Which of 10 crystals that contain gallium has a band gap of 2.73 eV, within 0.10 eV? The band gap is calculated with PBEsol in SIESTA 5.4.2, one candidate at a time.

Earlier calculations provide the formation energy listed below for each candidate.

<table>
<tr><th>candidate</th><th>structure</th><th>formation energy (eV/atom)</th></tr>
<tr><td>ScAl4GaN6</td><td>P3m1</td><td>-1.51</td></tr>
<tr><td>Ga2CO</td><td>R3m</td><td>-0.51</td></tr>
<tr><td>ScGaN2</td><td>I4_1/amd</td><td>-1.29</td></tr>
<tr><td>Ga4AgAu</td><td>Pmn2_1</td><td>-0.06</td></tr>
<tr><td>AlGa3Te2S4</td><td>Cm</td><td>-0.68</td></tr>
<tr><td>AlGa3PN3</td><td>Cm</td><td>-0.62</td></tr>
<tr><td>Al2Ga3InN6</td><td>Cm</td><td>-0.90</td></tr>
<tr><td>MgZnGa4O8</td><td>F-43m</td><td>-2.06</td></tr>
<tr><td>AlGaSbP3</td><td>Imm2</td><td>-0.05</td></tr>
<tr><td>GaCu6Pb</td><td>Pmm2</td><td>0.08</td></tr>
</table>

The choice is guided by earlier results for crystals that contain gallium: a higher formation energy usually comes with a smaller band gap. Starting with Al2Ga3InN6 gives a band gap of 1.87 eV. The value falls short of the target, so the next candidate has a lower formation energy. ScAl4GaN6, at -1.51 eV/atom, gives 2.71 eV. The result is within the tolerance. This crystal is the one sought, found after two runs.